### Locating the pressure that yields a desired mean nearest-neighbour distance for RbPbI2Br (P4/mmm)

We determine the pressure at which RbPbI2Br (P4/mmm) attains a mean nearest-neighbour distance of 3.2500 Å to within 0.0060 Å, using SCAN in VASP 6.6.1. No setting other than 0, 1, 2 and 3 GPa can be sampled.

Starting from 0 GPa, the calculation gives 3.3005 Å. The value obtained so far is too high. It is known that pressure usually brings the atoms closer together, so the search moves to 1 GPa and obtains 3.2494 Å. No further adjustment is required, as this result meets the tolerance.